**Tuning the lattice parameter c of WSnO5 (Pmm2) through the pressure**

We want to know the pressure for which the lattice parameter c of WSnO5 (Pmm2) comes to 3.787 Å within 0.004 Å. Calculations with PBEsol, carried out in VASP, will tell us. Only 0, 4, 8 and 12 GPa are available as settings for the runs, and any answer must be chosen from among them.

At 0 GPa, where we start, the calculation gives 3.819 Å. Since the value is too high and pressure usually shortens the lattice parameters, there is no need to test settings on the other side. The next run, at 4 GPa, produces 3.790 Å. Since the value now falls within the tolerance, no further runs are needed, and the search finishes after two runs.